Among 15 crystals that contain nitrogen, we look for an effective electron mass of 0.37 mₑ within 0.01 mₑ. Candidates are run one after another with GLLB-SC in GPAW 26.7.0. All crystal structures used here come from an earlier relaxation with PBEsol. The table below lists the band gap for each candidate, as known from earlier calculations.

\begin{tabular}{lrr}
\hline
candidate & structure & band gap (eV) \\
\hline
Si3GeSn2N8 & R3m & 2.77 \\
Mg2GeSnN4 & Pc & 3.45 \\
ZrHfN2F2 & P-4m2 & 6.15 \\
Si3Ge3N8 & R-3m & 4.50 \\
GaAl3N4 & C2/m & 4.40 \\
Al2GaN3 & I-4m2 & 5.09 \\
Si2Ge3SnN8 & Pm & 3.74 \\
GaAlN2 & R3m & 4.35 \\
AlN & wurtzite & 6.45 \\
GaIn3N4 & C2/m & 0.82 \\
HfGe5N8 & I-4 & 2.72 \\
Mg2SiGeN4 & P2\_1 & 5.75 \\
Ca6SbPN2 & P4/mmm & 1.95 \\
BN & zinc blende & 6.62 \\
Sr2BN2Cl & R-3m & 5.23 \\
\hline
\end{tabular}

Earlier results for crystals that contain nitrogen show that those with a larger band gap mostly have a larger effective electron mass. This guides the choice of candidates.

First up is GaAl3N4: 0.31 mₑ. Below target, so we choose a larger band gap. Si3Ge3N8 (4.50 eV) gives 0.37 mₑ. Here the search ends, since this is the crystal that was looked for.